Finding the pressure that gives BaSrTi2O6 (P4/mmm) a chosen lattice parameter c

The aim is to find the pressure that gives BaSrTi2O6 (P4/mmm) a lattice parameter c of 3.972 Å, to within 0.002 Å. Runs with SevenNet-l3i5 in SevenNet settle the question. Runs are available only at the following settings: 0, 1.5, 3 and 6 GPa.

At 0 GPa, the starting point, the result is 3.985 Å.

So far the result is too high. It is known that pressure usually shortens the lattice parameters, which points the search toward 1.5 GPa. That run gives 3.973 Å. At 1.5 GPa the value is 3.973 Å, which meets the target of 3.972 Å. This took two runs in all.